Question: at which share of W replaced by Mo does the formation energy of HfWN2 (P-6) reach -0.8729 eV/atom, within 0.0030 eV/atom? Calculations with MACE-MPA-0 in MACE 0.3.16 are used to find out. Calculations are limited to 0, 33.3, 66.7 and 100 %.

First run at 66.7 %: -0.8645 eV/atom.
Too high so far, and one run does not show which way to go. A second run at 0 % gives -0.8443 eV/atom.
Drawing a straight line through the two latest results points to roughly 94 %. At 100 %, the nearest setting, the value is -0.8789 eV/atom.
Neither 66.7 % nor 100 % comes within the tolerance, though -0.8729 eV/atom lies between their results and no setting lies between them. Nearest: 100 %, with -0.8789 eV/atom. Drawing a straight line between the results gives about 86 %.